A screen of crystals of space group Cm that contain nitrogen by density

To find a crystal with a density of 15.57 g/cm³, within 0.30 g/cm³, candidates from a set of 10 crystals of space group Cm that contain nitrogen are calculated one by one. The calculations use PBEsol in VASP. The following table shows the mean atomic mass of all candidates, known in advance.

| candidate | mean atomic mass (u) |
|---|---|
| CdGe2SnN4 | 54 |
| Ta3VN5 | 74 |
| Al2In2AsN3 | 50 |
| Al3Ga3Sb2N4 | 49 |
| ZrHf2Ti3N6 | 56 |
| GaInB2N4 | 33 |
| Al3Ga5N8 | 34 |
| AlGa2As3N6 | 40 |
| Ta2W3CN4 | 98 |
| AlGaPN | 35 |

Earlier results for crystals of space group Cm that contain nitrogen show that those with a higher mean atomic mass mostly have a higher density. This guides the choice of candidates. First, ZrHf2Ti3N6 is calculated. Its density is 8.88 g/cm³. That is below the target. The next candidate therefore has a higher mean atomic mass: Ta2W3CN4, at 98 u, which gives 15.75 g/cm³. This is the crystal that was looked for, found after two runs.